### Screening crystals of space group Pm-3n by transverse speed of sound

Among 15 crystals of space group Pm-3n, we look for one with a transverse speed of sound of 3.8 km/s, to within 0.1 km/s. Candidates are calculated one after another with MACE-MPA-0 in MACE 0.3.16.

The following table lists the mean nearest-neighbour distance of each candidate, known from earlier calculations.

\begin{tabular}{lr}
\hline
candidate & mean nearest-neighbour distance (Å) \\
\hline
Mo3Ge & 2.557 \\
Nb3In & 2.743 \\
NiMo3 & 2.520 \\
Ta3Pd & 2.649 \\
MnW3 & 2.529 \\
Nb3Pt & 2.674 \\
Ta3Pt & 2.651 \\
Nb3Cd & 2.724 \\
Hf3Pt & 2.780 \\
PtW3 & 2.568 \\
Ta3Ir & 2.647 \\
AgMo3 & 2.593 \\
Fe3As & 2.367 \\
Mn3Si & 2.298 \\
TcW3 & 2.561 \\
\hline
\end{tabular}

Within crystals of space group Pm-3n, earlier results show that candidates with a larger mean nearest-neighbour distance mostly have a lower transverse speed of sound. The next candidate is chosen accordingly. First candidate: MnW3, with 2.2 km/s. Too low, so a smaller mean nearest-neighbour distance is chosen: Mn3Si, at 2.298 Å. Result: 3.8 km/s. This crystal meets the target 3.8 km/s within the tolerance, so it is the one sought. The search ends after two runs.